For Si5Ge6Sn (C2), the mean nearest-neighbour distance is to be brought to 2.4227 Å, within 0.0005 Å, by varying the strain along [010] under uniaxial stress. Calculations with PBEsol in GPAW supply the values. No setting other than 0, +1, +2 and +3 % is available for a run.

The search begins at 0 %, which gives 2.4191 Å.
The value so far is too low. Since stretching a crystal usually moves its atoms apart, the next setting is +1 %. It gives 2.4224 Å.
This meets the tolerance. The search is complete.